For a set of 12 crystals of space group P6/mmm, the task is to find one with a density of states near the Fermi level of 0.79 states/eV per atom, within 0.03 states/eV per atom. Candidates are calculated one by one with PBE in GPAW 26.7.0. The calculations used crystal structures that had been relaxed beforehand with PBEsol. For every candidate, the mean atomic mass is known beforehand, as shown below.

\begin{tabular}{lr}
\hline
candidate & mean atomic mass (u) \\
\hline
TaB2 & 68 \\
Hf & 178 \\
ScBe5 & 15 \\
NbB2 & 38 \\
LaAg3Si2 & 86 \\
Hf4Al3 & 114 \\
VB2 & 24 \\
Zr & 91 \\
LaAl3Pd2 & 72 \\
LuNi5 & 78 \\
TiGa2 & 62 \\
LaRu3Si2 & 83 \\
\hline
\end{tabular}

The choice was guided by earlier results for crystals of space group P6/mmm, among which those with a higher mean atomic mass mostly also have a higher density of states near the Fermi level.

1. For the first candidate, TaB2, the result is 0.31 states/eV per atom.
2. The result is below the target, so we choose a crystal with a higher mean atomic mass, namely Hf4Al3 (114 u). It gives 0.42 states/eV per atom.
3. Too low, so a crystal with a higher mean atomic mass is tried: Hf, at 178 u, which gives 0.80 states/eV per atom.

This is within the tolerance, and the search ended after three runs with this crystal.